Choosing the share of Ba replaced by Sr for a desired lattice parameter c in Ba6GaBiO2 (P4/mmm)

The aim of this search is to find the share of Ba replaced by Sr at which the lattice parameter c of Ba6GaBiO2 (P4/mmm) reaches 10.489 Å, within 0.030 Å. The question is answered with r2SCAN calculations in the unnamed plane-wave code. It should be kept in mind that the runs are restricted to the settings 0, 16.7, 50, 83.3 and 100 %.

The search begins at 50 %, where the result is 10.590 Å. This is too high, and a single run does not show which way the setting should move, so a second run is made at 83.3 %. It gives 10.491 Å. This is within the tolerance, and the search ends here after two runs.